**Search for the pressure at which InP (zinc blende) reaches a set Poisson's ratio**

The question is at which pressure the Poisson's ratio of InP (zinc blende) reaches 0.315, within 0.002. I answer it with PBEsol calculations in Quantum ESPRESSO. The protocol allows runs at 0, 1, 2 and 3 GPa and at no other settings.

I begin with a run at 0 GPa and obtain 0.293.

2 GPa is my second choice: the first run sat at one end of the available settings and returned a value that was too low, so the remaining options all lie on one side. The run with 2 GPa gives 0.315. The result lies within the tolerance. I end the search after two runs.